The biaxial strain in the (0001) plane at which the density of NaGdSeS (R3m) reaches 4.651 g/cm³, within 0.020 g/cm³, was sought by calculations at the MACE-MPA-0 level with MACE 0.3.16. No runs can be carried out except at -3, -1.5, 0, +1.5 and +3 %.

The starting point was 0 %, for which 4.822 g/cm³ was found. A value that is too high has been obtained up to this point. Since stretching a crystal usually lowers its density, the setting +3 % is selected next, and the result is 4.642 g/cm³. The tolerance is met, and the search is concluded with two runs in total.